The aim was to find the pressure at which the lattice parameter a of SiGe15 (Pm) reached 6.89 Å, within 0.01 Å. Calculations with PET-MAD-S 1.6 in UPET were used. Runs were possible only at 0, 1, 2 and 3 GPa.

The first run, at 0 GPa, gave 6.93 Å.

It is known that pressure usually shortens the lattice parameters. Because the current value was too high, 1 GPa was chosen next. It gave 6.89 Å.

This was close enough to 6.89 Å to end the search. In total it took two runs.